Here is our question. Which of 11 crystals that contain iron has a maximum atomic spin moment of 3.0 μB, within 0.1 μB? We calculate the maximum atomic spin moment for one candidate at a time, using TM in VASP 6.6.1.

The next table shows one known value per candidate. It is the volume per atom, taken from earlier calculations.

\begin{tabular}{lrr}
\hline
candidate & structure & volume per atom (Å³) \\
\hline
Fe2CoSn & F-43m & 12.88 \\
AlFe3 & Fm-3m & 11.45 \\
BiFeO3 & R3c & 12.24 \\
Fe2RuSn & F-43m & 13.98 \\
Fe2PtSn & F-43m & 14.66 \\
Fe2Si & P-3m1 & 10.45 \\
Ba2FePbO6 & Fm-3m & 13.97 \\
Fe2NiSn & F-43m & 13.12 \\
Fe2IrSn & F-43m & 14.23 \\
FeCo & CsCl type & 11.13 \\
FePd3 & Cu3Au type & 14.14 \\
\hline
\end{tabular}

For crystals that contain iron, a larger volume per atom mostly goes with a larger maximum atomic spin moment. Earlier results show this. It helps us pick the next candidate. The first candidate is Fe2NiSn. Its maximum atomic spin moment comes out as 2.8 μB. The target is higher than this. We move to a crystal with a larger volume per atom. That is Ba2FePbO6, at 13.97 Å³. The result is 2.8 μB. The result is below what we want. We turn to Fe2PtSn, which has a larger volume per atom of 14.66 Å³. Its calculation gives 2.9 μB. This crystal is the one we wanted. The search ends after three runs.